At which share of Si replaced by Al does the density of states near the Fermi level of RuWSi (P-62m) reach 0.87 states/eV per atom, within 0.01 states/eV per atom? PBE calculations in VASP 6.6.1 answer this. Only the settings 0, 33.3, 66.7 and 100 % can be computed.

Starting at 33.3 %, the value is 0.82 states/eV per atom.
The value lies below the target. With one point the direction is unknown, so a second run follows at 100 %, giving 0.73 states/eV per atom.
The step took the value away from the target. Going to 0 % instead gives 0.87 states/eV per atom.
The value falls within the tolerance, and no further runs are needed.

For reference, the full set of runs follows in chronological order.

```
share replaced (%)  DOS within 0.4 eV of the Fermi level (states/eV per atom)
33.3                                                                     0.82
100                                                                      0.73
0                                                                        0.87
```